The task: find one of 11 crystals with the wurtzite structure whose minimum optical phonon frequency is 41.0 cm⁻¹, within 8.0 cm⁻¹. We calculate candidates one by one with PET-OMat-S+D3(BJ) in UPET.

The table below shows the volume per atom for each candidate, taken from earlier calculations.

```
candidate  volume per atom (Å³)
GaP                        20.2
CdSe                       28.7
AlSb                       29.2
CdS                        25.2
BP                         11.4
BAs                        13.6
SiC                        10.3
ZnTe                       28.2
ZnSe                       22.7
ZnS                        19.5
AlN                        10.4
```

The choice follows a trend from earlier results for crystals with the wurtzite structure: a larger volume per atom mostly comes with a lower minimum optical phonon frequency.

ZnTe goes first. It gives 31.8 cm⁻¹. Too low. CdS has a smaller volume per atom, 25.2 Å³. Its result is 40.4 cm⁻¹. So this crystal is the one we want. The search ends.